### Search among crystals of space group I4/mmm for a crystal with a set minimum direct gap

The question addressed is which of 11 crystals of space group I4/mmm has a minimum direct gap of 4.87 eV, within 0.10 eV. The minimum direct gap is calculated one candidate at a time with HSE06 in VASP 6.6.1. The crystal structures had been relaxed with PBEsol before these calculations were made. The mean atomic mass of each candidate is already known and is listed below.

| candidate | mean atomic mass (u) |
|---|---|
| Li2CN2 | 10.8 |
| Ba4As2O | 102.2 |
| K6SeS2 | 42.0 |
| Na2PtH4 | 35.0 |
| Ba2TiO4 | 55.2 |
| Ag2SnBr4Cl2 | 80.6 |
| K2PtH4 | 39.6 |
| Li2PtH4 | 30.4 |
| Rb2PtH4 | 52.9 |
| Sn4PbSe5 | 107.7 |
| Sc2SeO2 | 40.2 |

The selection is guided by a trend seen in earlier results for crystals of space group I4/mmm: where the mean atomic mass is higher, the minimum direct gap is mostly smaller. A first calculation was made for K2PtH4, giving 3.83 eV. The value is too low. The search moves to a lower mean atomic mass. For Li2PtH4, with 30.4 u, the result is 3.28 eV. Contrary to the rule of thumb, Li2PtH4 gave a value further from the target, which shows that the mean atomic mass does not decide the matter alone. The search was then continued. Since the result was too low, Li2CN2 was chosen next for its lower mean atomic mass of 10.8 u. A value of 4.93 eV was obtained. This is the crystal that was looked for, and no further candidates are examined. In total, three runs were required.